The target is a formation energy of −1.296 eV/atom, with a tolerance of 0.080 eV/atom, and the candidates are 10 crystals of three elements. Their formation energy is calculated one by one with PBE in VASP.

Earlier calculations give the mean nearest-neighbour distance for each candidate, as shown in the following table.

| candidate | mean nearest-neighbour distance (Å) |
|---|---|
| CdSiAs2 (R3m) | 2.4385 |
| AlGa2Sb3 (Imm2) | 2.6906 |
| Hf3MoN4 (P-6m2) | 2.2325 |
| Zn2PdPt (P4/mmm) | 2.6657 |
| NbAsO4 (Cmcm) | 1.8933 |
| TiWO4 (Imm2) | 1.8963 |
| SiCO4 (P2_1) | 1.4586 |
| ZrHfN2 (P4/mmm) | 2.2814 |
| Ag6SeC (P-6m2) | 2.4838 |
| MnRuSn4 (I422) | 2.8079 |

For crystals of three elements, it is known from earlier results that the mean nearest-neighbour distance and the formation energy mostly rise together: those with a larger mean nearest-neighbour distance tend to have a higher formation energy. This served as a guide in choosing. The first calculation is made for Ag6SeC and gives 0.637 eV/atom. With the result too high, SiCO4 is chosen next for its smaller mean nearest-neighbour distance of 1.4586 Å. It gives −1.770 eV/atom. This is too low, so a crystal with a larger mean nearest-neighbour distance is tried next: NbAsO4, whose mean nearest-neighbour distance is 1.8933 Å. It gives −1.964 eV/atom. The result for NbAsO4 moved away from the target, contrary to the rule of thumb, which shows that the mean nearest-neighbour distance is not the only factor. The search nevertheless continues. Since the result lies below the target, the next candidate should have a larger mean nearest-neighbour distance. This is Hf3MoN4, with 2.2325 Å, and its calculation gives −1.264 eV/atom. The result agrees with the target of −1.296 eV/atom within the tolerance, and the search among the crystals ends here.